This entry searches for the strain along [010] under uniaxial stress at which Si2PbC3 (Imm2) has a density of 6.61 g/cm³, within 0.01 g/cm³. All runs use PET-MAD-S 1.6+D3(BJ) in UPET 0.3.1. Runs are available only at 0, +0.8, +1.6 and +2.4 %.

Run 1 at 0 % gives 6.64 g/cm³.

The value so far is too high. Since stretching a crystal usually lowers its density, the next setting is +0.8 %. It gives 6.61 g/cm³. This meets the target of 6.61 g/cm³. No further runs.